For SrSnO3 (Imma), the strain along [100] under uniaxial stress is adjusted until the calculated volume per atom lies within 0.009 Å³ of 13.984 Å³. All runs use PBE in VASP. Only the settings 0, +0.8, +1.6 and +2.4 % can be computed.

The search begins at 0 %, where the value obtained is 13.794 Å³. Present result: too low. Relevant relation: stretching a crystal usually gives it more volume. Next setting: +0.8 %. Result at +0.8 %: 13.855 Å³.

A straight line through the last two runs reaches the target at about +2.49 %. The nearest available setting is +2.4 %, which gives 13.979 Å³. This meets the target: at +2.4 % the value is 13.979 Å³.